Which biaxial strain in the (110) plane brings the in-plane stress of Zr2HfNbO8 (P-4m2) to 10.3 GPa, give or take 1.0 GPa? The answer comes from PBEsol calculations in Quantum ESPRESSO. Results are available for -3, -1.5, +1.5 and +3 %, and nowhere in between.

At −3 %, the starting run gives −15.0 GPa.

So far the result is too low, and more stretching needs more tensile stress. This points to −1.5 % as the next setting. It gives −6.8 GPa.

A linear estimate from the previous two runs gives about +1.6 %. Next comes +1.5 %, the nearest available setting, with 5.6 GPa.

A straight line through the last two runs reaches the target at about +2.6 %. The nearest available setting is +3 %, which gives 10.1 GPa.

This is within the tolerance, so the search ends here.